We search 9 crystals that contain aluminium for a formation energy of -0.364 eV/atom, within 0.090 eV/atom, calculating one candidate after another with HSE06 in the unnamed code. Earlier calculations give the mean nearest-neighbour distance of each candidate. The table below lists them.

| candidate | mean nearest-neighbour distance (Å) |
|---|---|
| Y2ScAlO6 (C2/m) | 1.983 |
| ScAlIn2O6 (C2/m) | 1.958 |
| Ti2AlAuO6 (P4/mmm) | 2.016 |
| Al4SbAs3 (Pm-3m) | 2.691 |
| AlCuRu2 (Heusler) | 2.558 |
| AlIn2AsP2 (Cm) | 2.450 |
| AlGaInSb3 (Cm) | 2.688 |
| Al2SbAs (P4/mmm) | 2.747 |
| TiNbAl12W2 (Pmmm) | 2.680 |

For crystals that contain aluminium, earlier results point to a pattern: when the mean nearest-neighbour distance is larger, the formation energy is mostly higher as well. We choose candidates with that in mind.

The first candidate is Al2SbAs, and its formation energy comes out as -0.060 eV/atom.

That is too high, so the next pick has a smaller mean nearest-neighbour distance: TiNbAl12W2, at 2.680 Å. It gives -0.330 eV/atom.

That is close enough to -0.364 eV/atom. This crystal is the answer, and the search took two runs.